In this exercise, we look for the biaxial strain in the (0001) plane at which GaN (wurtzite) has a phonon-limited electron mobility at 300 K in the strained plane of 1567.36 cm²/(V s), to within 10.00 cm²/(V s). The calculations use PBEsol in Quantum ESPRESSO 7.5. Mobilities combine HSE06 bands (VASP) with GGA electron–phonon couplings (Quantum ESPRESSO). You can only run the calculation at the following settings: -3, -2, -1 and 0 %.

Our first run is at 0 %. The result is 1672.92 cm²/(V s).
Our first run sat at the end of the range of settings, and its value came out too high. Only settings on one side remain, so we try -1 % next, which gives 1594.03 cm²/(V s).
We are closer now, but still short of the target. Going further to -3 % gives 1418.63 cm²/(V s).
We know the target lies between the results at -3 % and -1 %. So we calculate at -2 %, between these two, and obtain 1532.14 cm²/(V s).
The search ends without a match. The target of 1567.36 cm²/(V s) lies between the results for -2 % and -1 %, which are neighbours among the available settings, and both miss the tolerance. Of the two, -1 % comes closest with 1594.03 cm²/(V s). Drawing a straight line between them puts the target at about -1.4 %.